Which of 8 films with (10-10) faces that contain selenium has an ionisation energy of 5.70 eV, within 0.05 eV, is examined here with PBEsol in the unnamed plane-wave code, the ionisation energy being calculated for one candidate at a time. For each candidate, the band gap obtained in earlier calculations is given in the table below.

```
candidate             crystal structure                    film  band gap (eV)
MgZnSe2(10-10)                     R-3m                   6.6 Å            0.3
Pb2SeS(10-10)                      R-3m                   3.7 Å            0.5
Zn2CdSe3(10-10)                  P6_3mc                   7.1 Å            1.5
MgCd5SeS5(10-10)                   P31m                  12.4 Å            1.8
CdSe(10-10)                    wurtzite                  11.2 Å            1.1
Si5Se2O8(10-10)                       –  7 Å, Se at the surface            1.4
Sn3Te2Se(10-10)                   P-3m1                   7.6 Å            0.4
Zn2CdHg3Se3S3(10-10)               P31m                  12.4 Å            1.0
```

For films with (10-10) faces that contain selenium, it is known from earlier results that the ionisation energy is mostly higher where the band gap is larger. This relation served as a guide in the search. The first candidate is MgZnSe2(10-10), for which an ionisation energy of 4.90 eV is obtained. The value is too low, and Zn2CdHg3Se3S3(10-10), having a larger band gap of 1.0 eV, is therefore examined. It gives 5.69 eV. This crystal is therefore the one that was sought, and the search was concluded after two runs.